The aim was to identify, among 13 crystals of three elements, a crystal whose minimum direct gap is 2.92 eV to within 0.10 eV, with each candidate calculated in turn by TASK in GPAW. Structural relaxation preceded these calculations and was done with HSE06.

The following table lists the mean atomic mass, already known, for each of the candidates.

```
candidate         structure  mean atomic mass (u)
SrCaO2                 R-3m                    40
Mg5TeSe4               I4/m                    57
BaCu2O2            I4_1/amd                    59
ZnGeP2                I-42d                    50
GaAuS2                I-42d                    83
AlAuSe2               I-42d                    95
Ba3Se2S                Immm                   100
SnPb5S6                C2/m                   112
AlAgS2                 P3m1                    50
ZrSiSe4            I4_1/amd                    73
BaSnO3     cubic perovskite                    61
SnPb5Se6               C2/m                   136
AlCuO2                 R-3m                    31
```

Earlier results for crystals of three elements show that those with a higher mean atomic mass mostly have a smaller minimum direct gap. This guides the choice among the candidates.

A first calculation for GaAuS2 gives 0.95 eV.

With the result below the target, we turned to SrCaO2, whose mean atomic mass of 40 u is lower, and found 5.25 eV.

A linear estimate from the last two results places the target near a mean atomic mass of 63 u. The closest remaining candidate is BaSnO3, with 61 u. It gives 2.91 eV.

This matches the target of 2.92 eV within the tolerance, so this crystal is the one in question.